The density of crystals of space group P31m that contain antimony and a search for a chosen value

This search asks which of 11 crystals of space group P31m that contain antimony reaches a density of 4.014 g/cm³, within 0.060 g/cm³. We use MACE-MPA-0 in MACE and calculate one candidate at a time.

To guide the search, we can use the mean atomic mass of each candidate, which is already known and given in the table.

```
candidate,mean atomic mass (u)
Al6Sb3As2P,59.0
TiOsSb,120.0
Al2Ga3InSb6,92.4
Al2Ga3SbAs3N3,54.3
AlGa3In2Sb6,99.7
Ga6Sb3AsP2,76.7
In6SbAs5,98.8
Mg3Si2GeSb6,77.7
Al6Sb3AsP2,55.3
In6Sb3AsP2,99.3
Al3B3Sb2PN3,35.8
```

Among crystals of space group P31m that contain antimony, earlier results show that the density is mostly higher when the mean atomic mass is higher. This guided which candidate we tried.

The first candidate is Al2Ga3InSb6, and its density comes out as 4.986 g/cm³. That lies above the target, so we move to Mg3Si2GeSb6, which has a lower mean atomic mass of 77.7 u. The calculation gives 4.001 g/cm³. This crystal is therefore the one we set out to find, with 4.014 g/cm³ as the target, and no further candidates needed checking.